We look for a crystal with a density of 3.88 g/cm³, within 0.03 g/cm³. There are 9 crystals of space group P1 that contain chlorine to choose from. Each candidate is calculated on its own, with PBE+D3(BJ) in VASP. Below is the mean atomic mass of each candidate. These values are already known.

<table>
<tr><th>candidate</th><th>mean atomic mass (u)</th></tr>
<tr><td>SbI3Cl3F5</td><td>58.7</td></tr>
<tr><td>YTaBr2Cl6</td><td>64.2</td></tr>
<tr><td>ZrHf2TiCl16</td><td>53.2</td></tr>
<tr><td>HfTiBr5Cl3</td><td>73.2</td></tr>
<tr><td>Ti2Br3Cl5</td><td>51.3</td></tr>
<tr><td>ZrHfBr6Cl2</td><td>82.0</td></tr>
<tr><td>ZrHfBr2Cl6</td><td>64.2</td></tr>
<tr><td>Zr2Br3Cl5</td><td>59.9</td></tr>
<tr><td>YTaBr3Cl5</td><td>68.7</td></tr>
</table>

We use a trend from earlier results. In crystals of space group P1 that contain chlorine, a higher mean atomic mass usually comes with a higher density.

1. We start with Ti2Br3Cl5. Its density comes out as 3.19 g/cm³.
2. The value is below the target. So the next crystal should have a higher mean atomic mass. YTaBr3Cl5 has 68.7 u, and it gives 3.80 g/cm³.
3. A straight line through the last two results reaches the target at a mean atomic mass of about 71.0 u. The nearest remaining candidate is HfTiBr5Cl3, with 73.2 u. We get 4.17 g/cm³.

Result of the search: none. The wanted crystal should have a mean atomic mass above 68.7 u and below 73.2 u. This follows from the search rule and the results so far. But no candidate we have not yet tried is in that range. The closest we got was 3.80 g/cm³, for YTaBr3Cl5.